# Share of Si replaced by Sn required for a target band gap in Si3GeO8 (Immm)

Si3GeO8 (Immm): the share of Si replaced by Sn is sought at which the band gap equals 0.5 eV within 0.2 eV. Runs use PBE in ABINIT 10.8.3. The available settings are limited to 0, 33.3, 66.7 and 100 %.

At 33.3 % the result is 2.2 eV.

The result exceeds the target, but one point does not fix the direction. Second run at 66.7 %: 1.4 eV.

The step was in the right direction but too small. At 100 %, further along, the result is 0.6 eV.

The result lies within tolerance. Total: three runs.

The table gives every run in chronological order.

```
share replaced (%)  band gap (eV)
33.3                          2.2
66.7                          1.4
100                           0.6
```